The question here is which of 11 crystals that contain strontium has a longitudinal speed of sound of 5.5 km/s, within 0.1 km/s. We calculate the longitudinal speed of sound for one candidate at a time with PBE in the unnamed code. The table below gives the mean atomic mass of each candidate, which is known beforehand.

```
candidate,mean atomic mass (u)
Ba3SrSi8 (R32),60
Sr2ZrTiO6 (Amm2),41
SrNbO3 (cubic perovskite),46
SrAl2 (cubic Laves),47
BaSrTi2O6 (Fm-3m),42
SrCaSn2O6 (Pmm2),46
SrTiO3 (I4/mcm),37
Sr2HfPbO6 (Fm-3m),66
SrPbCl4 (R-3m),73
Sr3LiTaO6 (R-3c),50
Ba3SrO4 (Pm-3m),70
```

Among crystals that contain strontium, a higher mean atomic mass has mostly gone together with a lower longitudinal speed of sound in earlier results, which helps guide the choice here.

First up is SrTiO3, with a longitudinal speed of sound of 7.5 km/s.

That is too high. The next candidate, Ba3SrSi8, has a higher mean atomic mass (60 u) and gives 5.0 km/s.

The result is below the target, so we move to a lower mean atomic mass and try Sr3LiTaO6, at 50 u. It gives 5.2 km/s.

Too low, so the next candidate should have a lower mean atomic mass. We take SrAl2 (47 u) and get 5.4 km/s.

This is close enough to the target of 5.5 km/s, so the search ends with this crystal after four runs.